For Ta3Nb2N5 (Amm2), the biaxial strain in the (001) plane is adjusted until the in-plane stress comes to -5.97 GPa, within 0.80 GPa. The in-plane stress is calculated with PBEsol in the unnamed plane-wave code. Runs are available only at -1, -0.5, +0.5 and +1 %.

At +1 %, the first run gives 7.63 GPa. The last result was too high. The next setting was chosen on the side indicated by a known effect. That effect is that more stretching needs more tensile stress. With -0.5 %, the value is -4.04 GPa. The last step went the right way but not far enough. The next run is at -1 %. It gives -8.16 GPa. The search ends without a match. The target of -5.97 GPa falls between the results for -1 % and -0.5 %. These are adjacent settings. Neither is within the tolerance. -0.5 % comes closest, at -4.04 GPa. Interpolating linearly gives about -0.73 %.